# Finding the thickness of a film with (110) faces that gives ZnCu (CsCl type) a target density of states near the Fermi level

At which thickness of a film with (110) faces does the density of states near the Fermi level of ZnCu (CsCl type) come to 0.363 states/eV per atom, within 0.004 states/eV per atom? Calculations with PBE in FLEUR MaX-R8.1 answer the question. The data set contains runs at 6.3, 10.5, 14.7 and 18.8 Å only.

We start at 18.8 Å and obtain 0.279 states/eV per atom.

A value that is too low at the outermost setting leaves only one direction open. The search therefore tries 14.7 Å next and obtains 0.309 states/eV per atom.

The last step goes the right way but not far enough, so the next run moves on to 6.3 Å. It gives 0.374 states/eV per atom.

The target lies between the results at 6.3 Å and 14.7 Å, so the next run goes to 10.5 Å, between them. It gives 0.363 states/eV per atom.

The result is close enough to the target, and no further run is needed.